ZrSi2 (Cmcm): volume per atom against biaxial strain in the plane normal to [001]

At which biaxial strain in the plane normal to [001] does the volume per atom of ZrSi2 (Cmcm) reach 16.48 Å³, within 0.06 Å³? Calculations with PBE in the unnamed plane-wave code answer this. The runs are limited to -3.9, -2.9, -2.8, -1.21, 0 and +1.21 %.

First run: at 0 %, the value is 16.80 Å³. So far the result is too high. Since stretching a crystal usually gives it more volume, the next run uses -2.8 %. The result is 16.14 Å³. Drawing a straight line through the last two results gives about -1.36 %. The nearest setting we can use is -1.21 %. There the value is 16.51 Å³. This falls within the tolerance of the target value, 16.48 Å³. The search ends after three runs.